Calculations with r2SCAN in the unnamed code are used to find the biaxial strain in the (001) plane at which CoNi2S4 (spinel) attains a strain normal to the plane of 1.213 %, to within 0.200 %. Calculations are available only at the settings -2.4, -1.2, +1.2 and +2.4 %.

The opening run is made at +1.2 % and gives -0.870 %. It is known that a crystal that is stretched in a plane usually gets thinner across it. As the result so far is too low, the search moves to -2.4 %, where the value is 1.752 %. A straight line through the last two runs reaches the target at about -1.7 %. The nearest available setting is -1.2 %, which gives 0.851 %. The search concludes without success. The target of 1.213 % lies between the values for the adjacent settings -2.4 % and -1.2 %, and both miss it by more than the tolerance. The closer value, 0.851 %, belongs to -1.2 %. A linear estimate puts the required setting at about -1.7 %.